**Screening films that contain bismuth for a target band gap**

The question was which of these 11 films that contain bismuth has a band gap of 2.01 eV, give or take 0.10 eV. I ran the candidates one by one with PBEsol in Quantum ESPRESSO 7.5. Here is the mean nearest-neighbour distance of each candidate from earlier calculations.

| candidate | crystal structure | film | mean nearest-neighbour distance (Å) |
|---|---|---|---|
| BiSeCl(001) | Pnma | 11.2 Å | 2.80 |
| La2BiN(100) | P4/nmm | 4.8 Å | 2.47 |
| In2Bi(11-20) | P6_3/mmc | 10.8 Å | 3.17 |
| SrMg2Bi2(11-20) | P-3m1 | 4.8 Å | 2.97 |
| BiP(11-20) | R3m | 8.1 Å | 2.69 |
| Bi2SO2(101) | I4/mmm | 3.6 Å | 2.26 |
| GaBiO3(11-20) | R3c | 5.5 Å | 1.94 |
| Ba2TaBiO6(010) | C2/m | 12.1 Å | 2.13 |
| SnBi(0001) | – | 8 Å, Sn at the surface | 2.96 |
| BiSb(0001) | – | 8 Å, Sb at the surface | 3.02 |
| RhPbBi(010) | Ima2 | 10.1 Å | 2.75 |

The choice follows a trend seen for films that contain bismuth: where the mean nearest-neighbour distance is larger, the band gap is mostly smaller.

I started with BiSb(0001), which gave 0.00 eV. That is too low, so I picked a crystal with a smaller mean nearest-neighbour distance: Ba2TaBiO6(010), at 2.13 Å. It gave 2.47 eV. A straight line through the last two results puts the target at a mean nearest-neighbour distance of about 2.30 Å. Of those left, Bi2SO2(101) comes nearest, at 2.26 Å. It gave 1.82 eV. The search came up empty after three runs. For a target of 2.01 eV, the results and the search rule say the mean nearest-neighbour distance should lie between 2.13 Å and 2.26 Å. No untried candidate does. Bi2SO2(101) was the closest, at 1.82 eV.